We want to find, among 10 crystals of two elements, a crystal with a mean nearest-neighbour distance of 2.002 Å, allowing 0.030 Å either way. The mean nearest-neighbour distance is calculated for one candidate after another with rev-vdW-DF2 in VASP 6.6.1.

We already have the mean atomic mass for all the candidates, as listed here.

| candidate | mean atomic mass (u) |
|---|---|
| SiSe2 (CdI2 type) | 62.01 |
| PbI2 (Cmce) | 153.67 |
| W3N (P6_322) | 141.38 |
| CuTe (rock salt) | 95.57 |
| IF3 (Cmc2_1) | 45.97 |
| ZnO (P4/nmm) | 40.69 |
| MoTe2 (CdI2 type) | 117.05 |
| SnS2 (P6_3mc) | 60.94 |
| AsI3 (R-3) | 113.91 |
| AlAg (P-3m1) | 67.43 |

Earlier results tell us something helpful about crystals of two elements: those with a higher mean atomic mass mostly have a larger mean nearest-neighbour distance. We let this guide the search.

We start with AlAg. The calculation gives 2.763 Å. To bring the value down toward the target, we try ZnO, with a lower mean atomic mass of 40.69 u. The result is 2.013 Å. This is within the tolerance of the target, so this crystal is the one we were looking for.